### Which of the crystals that contain antimony came closest to the wanted bulk modulus

Which of 10 crystals that contain antimony had a bulk modulus of 30 GPa, within 3 GPa? To find out, we calculated the bulk modulus of one candidate at a time, using MACE-MPA-0 in MACE 0.3.16.

We began by looking up the mean nearest-neighbour distance of each candidate, which earlier calculations had already provided. These values are collected here.

\begin{tabular}{lrr}
\hline
candidate & structure & mean nearest-neighbour distance (Å) \\
\hline
B6SbAsP4 & C222 & 2.0114 \\
BiSb7 & R3m & 2.9444 \\
Fe3WSb4 & P2/m & 2.6071 \\
In8Sb3As3P2 & P3m1 & 2.6873 \\
AlGaIn2Sb2As2 & Fmm2 & 2.6071 \\
Na5AuSb2 & R-3m & 3.0107 \\
Sb4PClO4 & C2/m & 2.2706 \\
Rb2Ca2SbAs & P4mm & 3.2314 \\
Al4SbAs2P & Pmm2 & 2.4692 \\
InAgSb2 & P-6m2 & 2.9555 \\
\hline
\end{tabular}

We used a trend seen in earlier results for crystals that contain antimony: those with a larger mean nearest-neighbour distance mostly had a lower bulk modulus. This guided which candidate we picked.

1. As the first candidate we took Rb2Ca2SbAs. The result was 22 GPa.
2. We were below the target. Following the rule of thumb, we tried Na5AuSb2, whose mean nearest-neighbour distance of 3.0107 Å is smaller. The result was 24 GPa.
3. We drew a straight line through the last two results. It reached the target at a mean nearest-neighbour distance of about 2.3486 Å, so we took Sb4PClO4, the closest remaining candidate at 2.2706 Å. It gave 29 GPa.

With 29 GPa, Sb4PClO4 reached the target, so we stopped after three runs.